Choice of share of Ni replaced by Pt for a required density in Ni2SiGe (P2_1/m)

Task: find the share of Ni replaced by Pt at which the density of Ni2SiGe (P2_1/m) reaches 10.215 g/cm³, within 0.300 g/cm³. Calculations use PBE in the unnamed code. We can run at 0, 25, 50, 75 and 100 % and at no other setting.

We begin at 100 % and get 12.602 g/cm³.

Run one was made at an extreme setting and came out too high. That leaves settings on one side only. 75 % is next, with a result of 11.411 g/cm³.

The last two points, joined by a straight line, hit the target near 50 %. Next run: 50 %. Result: 10.022 g/cm³.

This falls within the tolerance, and the search is done.